Effect of biaxial strain in the (110) plane on the density of ScMn5Sn2C2 (I4/mmm)

Calculations with PBE in Quantum ESPRESSO locate the biaxial strain in the (110) plane that brings the density of ScMn5Sn2C2 (I4/mmm) to 6.71 g/cm³, within 0.01 g/cm³. Values exist only at -1.5, -0.75, 0, +0.75 and +1.5 %, with no intermediate settings.

The first run, at 0 %, gives 6.78 g/cm³.

It is known that stretching a crystal usually lowers its density. As the value obtained so far is too high, +1.5 % is chosen next and yields 6.70 g/cm³. This is within the tolerance of the target, and the search ends.